The aim here is to find the pressure at which the volume per atom of TaAgRu2 (Heusler) reaches 15.082 Å³, within 0.050 Å³. This is done with calculations using MACE-MPA-0 in MACE. No settings other than 0, 5, 10, 15 and 20 GPa can be used in the calculations.

The value at 0 GPa, the first setting tried, is 15.691 Å³. At this stage the value is too high. Since pressure lowers the volume per atom, the search moved to 5 GPa, and the calculation there gave 15.362 Å³. Drawing a straight line through the last two results puts the target at about 9.3 GPa. The closest available setting is 10 GPa, and there the value is 15.077 Å³. With 15.077 Å³ at 10 GPa, the target is met, and the search ends after three runs.